Which of the crystals that contain vanadium has the density we want

Here there are 9 crystals that contain vanadium, and the goal is the one whose density comes to 10.22 g/cm³, within 0.30 g/cm³. Each candidate is calculated separately with PET-OMat-S, using UPET 0.3.1. Here is the mean atomic mass for each candidate, known before we start:

| candidate | structure | mean atomic mass (u) |
|---|---|---|
| VSi4C5 | P3m1 | 22.3 |
| Hf2TiVN4 | Cmmm | 64.0 |
| HfV5N6 | P-6m2 | 43.1 |
| Hf3V2CN4 | R3m | 70.5 |
| VIr | P4/mmm | 121.6 |
| Hf2V2SiGe | P4mm | 93.3 |
| Li4VAsO6 | C2 | 20.8 |
| HfTiVN3 | C2/m | 53.2 |
| Ta2Nb3VN6 | P3m1 | 64.6 |

Among earlier results for crystals that contain vanadium, those with a higher mean atomic mass mostly have a higher density, so that is what guides the choice here. First up is HfTiVN3, which gives 8.67 g/cm³. Since that is too low, Hf3V2CN4, with a higher mean atomic mass of 70.5 u, is next. Result: 10.88 g/cm³. A straight line through the last two results puts the target at a mean atomic mass of about 65.3 u. Among the candidates left, Ta2Nb3VN6 comes nearest with 64.6 u, and it gives 10.06 g/cm³. So this is the crystal we were looking for.